Among 12 crystals that contain carbon, one with a longitudinal speed of sound of 6.061 km/s, within 0.100 km/s, was to be found. Candidates were calculated one at a time with PET-OMat-S in UPET 0.3.1.

Earlier calculations have already provided the volume per atom of every candidate. These values are listed here:

```json
[
  {"candidate": "Nb5C2N3 (C2/m)", "volume per atom (Å³)": 11.277},
  {"candidate": "NbSi5C6 (P3m1)", "volume per atom (Å³)": 11.137},
  {"candidate": "Ti2CrSiC4 (P3m1)", "volume per atom (Å³)": 11.926},
  {"candidate": "TiTaNb2C2 (P3m1)", "volume per atom (Å³)": 13.943},
  {"candidate": "Si4Ge3C (P-43m)", "volume per atom (Å³)": 18.436},
  {"candidate": "LiAlC2O6 (R-3)", "volume per atom (Å³)": 9.014},
  {"candidate": "Cr4GaTlC2 (P-6m2)", "volume per atom (Å³)": 12.301},
  {"candidate": "Ca3SeC (Pm-3m)", "volume per atom (Å³)": 24.254},
  {"candidate": "Hf2TiMoC4 (C2/m)", "volume per atom (Å³)": 11.309},
  {"candidate": "GeSn3C2 (Imm2)", "volume per atom (Å³)": 20.147},
  {"candidate": "ZrHf4CN4 (R3m)", "volume per atom (Å³)": 11.949},
  {"candidate": "Hf2TiNb2C2N3 (Imm2)", "volume per atom (Å³)": 11.296}
]
```

Among crystals that contain carbon, earlier results indicate that the longitudinal speed of sound is mostly lower where the volume per atom is larger. This served as a guide in the search. The first candidate taken was Hf2TiNb2C2N3, and its longitudinal speed of sound came out as 6.822 km/s. To bring the result down, TiTaNb2C2 was taken next, as its volume per atom of 13.943 Å³ is larger. It gave 5.873 km/s. From a straight line through the last two results, a volume per atom of about 13.419 Å³ would be needed. Cr4GaTlC2, with 12.301 Å³, is the closest of those left and gave 5.289 km/s. The rule of thumb did not hold for Cr4GaTlC2: its result lies further from the target. So more than the volume per atom counts, and further candidates were calculated. To bring the result up, Hf2TiMoC4 was taken next, as its volume per atom of 11.309 Å³ is smaller. It gave 7.056 km/s. A linear estimate from the last two results places the target at a volume per atom of about 11.868 Å³. The nearest remaining candidate is Ti2CrSiC4, at 11.926 Å³, which gave 8.113 km/s. Against the rule of thumb, Ti2CrSiC4 took the result further from the target. Evidently the volume per atom is not the only thing that matters, and the search went on. To bring the result down, ZrHf4CN4 was taken next, as its volume per atom of 11.949 Å³ is larger. It gave 5.976 km/s. The target of 6.061 km/s is met within the tolerance, so this crystal is the one that was sought.